**Finding the strain along [0001] under uniaxial stress that gives Ge3Sn (P6_3mc) the mean nearest-neighbour distance we want**

Our goal here is a mean nearest-neighbour distance of 2.530 Å for Ge3Sn (P6_3mc), within 0.002 Å. We vary the strain along [0001] under uniaxial stress and calculate each setting with PBE in GPAW 26.7.0. Here the calculations cover -3, -1.5, 0, +1.5 and +3 % and no other settings.

We start at 0 % and get 2.542 Å.

Right now we are too high. Here the physics helps: stretching a crystal usually moves its atoms apart. That points us to -3 %, which gives 2.519 Å.

A straight line through our last two results says about -1.6 %. We pick -1.5 %, the setting nearest to it, and get 2.530 Å.

This one lands close enough to 2.530 Å, inside the tolerance, and the search ends.